## Setting the mean nearest-neighbour distance of ScAl3 (Cu3Au type) through the choice of pressure

Question: at which pressure does the mean nearest-neighbour distance of ScAl3 (Cu3Au type) reach 2.8267 Å, within 0.0050 Å? We answer it with calculations using PBE in VASP 6.6.1. The available settings are 0, 4, 8 and 12 GPa. There are no runs at any other setting.

First run, at 0 GPa: 2.9036 Å.

Current value: too high. The physics says that pressure usually brings the atoms closer together, so the next setting is 8 GPa, and it yields 2.8287 Å.

That is within the tolerance, so the search stops here.